The aim is to find the thickness of a film with (001) faces at which the mean nearest-neighbour distance of Pd (fcc) reaches 2.691 Å, within 0.001 Å. Calculations with EAM in LAMMPS are used to answer this. At settings other than 3.9, 5.8, 7.7 and 9.7 Å, no runs could be done.

The search begins at 5.8 Å, and the result there is 2.688 Å. This lies below the target. To find out which way to go, a second run is made at 3.9 Å, and it gives 2.643 Å.

Because the last step went the wrong way, the next run is at 7.7 Å instead. The result is 2.691 Å. This meets the target within the tolerance, which ended the search.